Goal: one of 13 crystals that contain vanadium with a bulk modulus of 161.60 GPa, within 8.00 GPa. Candidates are calculated singly with PET-OMat-S in UPET.

From earlier calculations I already have the formation energy for every candidate:

\begin{tabular}{lrr}
\hline
candidate & structure & formation energy (eV/atom) \\
\hline
Zr2Hf2VN5 & R-3m & -1.6480 \\
Ti3VSi4 & Pmmm & -0.4728 \\
VAlFe2 & Heusler & -0.4336 \\
VWN2 & P6\_3/mmc & -0.7600 \\
V4Mn4N & Imm2 & -0.2864 \\
Ti2V2NiSi3 & Pm & -0.5247 \\
Ti2V2Si3Sn & Pm & -0.3578 \\
Zr2VCN2 & P3m1 & -1.2822 \\
LaVZn2 & P4/mmm & 0.0455 \\
TaNb2VN4 & Pmm2 & -1.1492 \\
V4C3N & Pm-3m & -0.6160 \\
VGeN2 & R-3m & -0.1412 \\
LaVN2 & P4/mmm & -0.5527 \\
\hline
\end{tabular}

The choice follows what earlier results show for crystals that contain vanadium, namely that the bulk modulus tends to fall as the formation energy rises. My first run is for Ti3VSi4, and the result is 139.53 GPa. That is too low, so I take a crystal with a lower formation energy next: V4C3N, whose formation energy is -0.6160 eV/atom. It gives 281.81 GPa. From the last two results, a linear estimate puts the target at a formation energy of about -0.4950 eV/atom. Among the remaining crystals, Ti2V2NiSi3 is closest with -0.5247 eV/atom. It gives 160.02 GPa. This is the crystal I was looking for, so the search ends here.